We searched for the pressure that gave AlFeBi2O6 (C2/m) a density of 9.100 g/cm³, within 0.020 g/cm³. The calculations used PBEsol in VASP 6.6.1. The available settings were 0, 2, 4 and 8 GPa. No others could be used.

The search began at 0 GPa, which gave 8.981 g/cm³. Pressure raises the density. The value so far was too low, so this fixed the side to search. We ran 4 GPa and obtained 9.205 g/cm³.

The linear estimate from the last two runs was about 2.1 GPa. The nearest setting we could use was 2 GPa. There the value was 9.095 g/cm³. That fell within the tolerance. No further run was needed.